Finding the strain along [001] under uniaxial stress that gives Na4SnO4 (P-1) the wanted mean nearest-neighbour distance

At which strain along [001] under uniaxial stress does the mean nearest-neighbour distance of Na4SnO4 (P-1) reach 2.1230 Å, within 0.0005 Å? We answer this with calculations using PET-MAD-S 1.6 in UPET 0.3.1. Only the settings -4.5, -3, -1.5 and 0 % can be used for the runs, so we have to pick from this list.

For a start, we try -3 %, which gives 2.1177 Å.

The current result is too low. We can use what we know, namely that stretching a crystal usually moves its atoms apart, to pick 0 % as the next setting. It gives 2.1230 Å. Good, that lies within the tolerance of the target value. The search ends here.